The question here is at which strain along [100] under uniaxial stress the volume per atom of BiSI (Pnma) reaches 30.24 Å³, to within 0.03 Å³. We answer it with rev-vdW-DF2 calculations in VASP. Only a fixed set of settings is available for the runs, namely -4.5, -3, -1.5 and 0 %.

Our first calculation is at -4.5 %. The result is 30.16 Å³. The result so far is too low. Since stretching a crystal usually gives it more volume, the next setting should lie on the side that corrects this, so we ran -1.5 %, which gave 30.45 Å³. Drawing a straight line through the last two results, we expect the target near -3.7 %. We take the closest setting we can, -3 %, and get 30.25 Å³. This meets the target within the tolerance, and the search stops here. All together, three runs were made.